Here is how I searched the 11 crystals that contain nitrogen for one with a band gap of 2.15 eV, to within 0.09 eV. Each band gap was calculated separately with revTPSS in VASP. The crystal structures themselves had been relaxed beforehand with PBE. I started from the known mean atomic mass of each candidate, listed in the table below.

| candidate | structure | mean atomic mass (u) |
|---|---|---|
| BN | wurtzite | 12.4 |
| Sc3GaInN5 | R3m | 38.9 |
| Ge3N4 | Fd-3m | 39.1 |
| Si3Ge3N8 | Imm2 | 29.6 |
| Sc3AlInN5 | R3m | 34.7 |
| LuVN2F2 | P-4m2 | 48.7 |
| Ga2In4As3N3 | Cm | 72.1 |
| Ge3N4 | I-43d | 39.1 |
| Hf3W3CN5 | P3m1 | 97.4 |
| Ga2PN | P3m1 | 46.1 |
| TiNbVN3 | Imm2 | 39.0 |

Earlier results for crystals that contain nitrogen show that those with a higher mean atomic mass mostly have a smaller band gap, and I used this to guide the choice. My first choice was Ga2PN, and its band gap turned out to be 0.00 eV. This was too low, which called for a lower mean atomic mass. I chose Si3Ge3N8 at 29.6 u, and the result was 2.13 eV. This is therefore the crystal the search was meant to find, reached after two runs.